At what share of Si replaced by Sn does the mean nearest-neighbour distance of ZrSi3O8 (Fmm2) reach 1.64 Å, within 0.01 Å? Calculations with rigid-ion Morse in LAMMPS answer this question. Only the settings 0, 33.3, 66.7 and 100 % can be computed.

A first calculation at 33.3 % gives 1.69 Å. The value exceeds the target. To learn the direction, we try 0 %, which gives 1.64 Å. With this result the target is met within the tolerance. In total the search took two runs.